# Adjusting the biaxial strain in the (11-20) plane to set the strain normal to the plane of InAs (wurtzite)

The aim here is to find the biaxial strain in the (11-20) plane at which InAs (wurtzite) has a strain normal to the plane of 2.3 %, to within 0.2 %, using LDA in VASP. The calculations are limited to a fixed set of settings, namely -2.4, -1.2, +1.2 and +2.4 %.

The search begins at -1.2 %, with a result of 1.0 %.

So far the value is too low. Since a crystal that is stretched in a plane usually gets thinner across it, the next run moves to the side that this points to, with -2.4 %, and gives 2.2 %. This meets the tolerance, and the search ends here, having taken two runs in total.